**A target Young's modulus among crystals that contain carbon**

To find a crystal with a Young's modulus of 169 GPa, within 10 GPa, among 13 crystals that contain carbon, we calculate the Young's modulus of the candidates one by one, with MACE-MPA-0 in MACE.

From earlier calculations we already know the volume per atom of every candidate. They are collected here.

```
candidate            volume per atom (Å³)
GePb3C2 (C222_1)                    22.72
V4GeSnC4 (P3m1)                     13.39
Hf3WMo2C3N3 (P31m)                  11.31
CrMoCN (Cm)                          9.38
Ti2VC3 (I4/mmm)                      9.78
Zr6AlSiC4 (P-6m2)                   15.57
Ti4Nb2CN5 (P-3m1)                   10.04
Zr6AlSnC2 (Fm-3m)                   18.68
TiNbAlC (P-6m2)                     14.36
Cr3Ga2Fe3C2 (P-4m2)                 11.20
Ti7NbC4 (R3m)                       13.44
GeSn3C2 (C222_1)                    20.07
GeC2O6 (C2)                          9.61
```

For crystals that contain carbon, earlier results suggest that where the volume per atom is larger, the Young's modulus is mostly lower. That points us toward the next candidate. First we calculate GeSn3C2 and obtain 94 GPa. The result falls short of the target. Next comes Zr6AlSnC2, with a smaller volume per atom of 18.68 Å³, and it gives 168 GPa. This is the crystal we were looking for, and the search ends here.